### The strain along [11-20] under uniaxial stress at which HfMoP2 (P-3m1) reaches a chosen Fermi velocity

The question was at which strain along [11-20] under uniaxial stress the Fermi velocity of HfMoP2 (P-3m1) comes to 3.586 ×10⁵ m/s, within 0.004 ×10⁵ m/s. I answered it by calculations with optB88-vdW in CP2K 2026.2. Only the settings 0, +1.2, +2.4 and +3.6 % can be run, and no values in between.

The starting point was 0 %, where the result was 3.625 ×10⁵ m/s. With the extreme setting of the first run giving too high a result, every remaining candidate lay on a single side of it. Of these, +1.2 % was tried next, and the calculation returned 3.587 ×10⁵ m/s. As this is within the tolerance, no further runs were needed. The search took two runs in total.